**The minimum direct gap of crystals of four elements: a screening for a specified value**

Calculations with PBE in Quantum ESPRESSO are used to find which of 9 crystals of four elements has a minimum direct gap of 2.03 eV to within 0.08 eV, treating one candidate at a time. For each candidate, the mean nearest-neighbour distance has already been calculated. The values are as follows.

```
candidate     structure  mean nearest-neighbour distance (Å)
ZrGe2SnO6         Fm-3m                               2.2064
KAgN2O4              Cm                               1.5649
Be3Cd4Te6Se         R3m                               2.5848
KIn2AgSe4           I-4                               2.7061
Sn2Pb3Te3Se2       I4mm                               3.0415
AlGaCu2Te4          I-4                               2.6210
NaTi2BiO6          P4mm                               1.9582
KNaLi2Se2          P4mm                               2.8095
CaYGaO4            I4mm                               2.0358
```

In earlier results for crystals of four elements, the mean nearest-neighbour distances and minimum direct gaps mostly move in opposite directions: a larger mean nearest-neighbour distance goes with a smaller minimum direct gap. The search draws on this.

The first candidate is Be3Cd4Te6Se, with a calculated minimum direct gap of 0.72 eV.

This is below the target, so a crystal with a smaller mean nearest-neighbour distance is taken next. The choice is CaYGaO4, whose mean nearest-neighbour distance is 2.0358 Å, and it gives 4.27 eV.

The straight line defined by the two most recent results reaches the target at a mean nearest-neighbour distance near 2.3822 Å. Accordingly, ZrGe2SnO6 is calculated next, its mean nearest-neighbour distance of 2.2064 Å being the closest among those left. The result is 1.59 eV.

After three runs, the search ends without a crystal at the target of 2.03 eV. The results obtained and the search rule place the expected mean nearest-neighbour distance between 2.0358 Å and 2.2064 Å, but no candidate that remains untested lies in that range. The nearest value was recorded for ZrGe2SnO6, at 1.59 eV.